### The volume per atom of crystals that contain iridium: a search for a set value

We look for a volume per atom of 12.74 Å³, within 0.30 Å³, among 14 crystals that contain iridium. Each candidate is calculated separately. The method is HSE06, the unnamed program.

Each candidate's mean atomic mass is known in advance. It is listed below.

\begin{tabular}{lr}
\hline
candidate & mean atomic mass (u) \\
\hline
Ti2Co3Ir3 (R-3m) & 106.1 \\
IrPb (NiAs type) & 199.7 \\
MnIr (P4/mmm) & 123.6 \\
IrW (Pmma) & 188.0 \\
AlNiCuIr (Pmmm) & 85.4 \\
Ir3Ru3W2 (P-6m2) & 155.9 \\
Al2RhIr (Heusler) & 87.3 \\
V3Ir4W (Imm2) & 138.2 \\
Ta6RhIr (Pm-3) & 172.6 \\
Ir3RuO8 (Immm) & 67.1 \\
LiIr2Si (Heusler) & 104.9 \\
IrRuO4 (I4\_1md) & 59.5 \\
Zr3Mn3Ir3Si2Ge (Imm2) & 95.3 \\
Zr3Al3PdIr2 (P-62m) & 93.9 \\
\hline
\end{tabular}

Earlier results hold a useful hint for crystals that contain iridium. Those with a higher mean atomic mass tend to have a larger volume per atom. So the mean atomic mass guides the search. The first candidate is LiIr2Si. Its volume per atom comes out as 11.87 Å³. This lies below the target. So we move to a higher mean atomic mass. MnIr has 123.6 u and gives 14.46 Å³. Linear estimate puts the mean atomic mass at about 111.2 u, so Ti2Co3Ir3 (106.1 u) is next. It gives 12.80 Å³. That is close enough. Ti2Co3Ir3 gives 12.80 Å³, which matches the target of 12.74 Å³.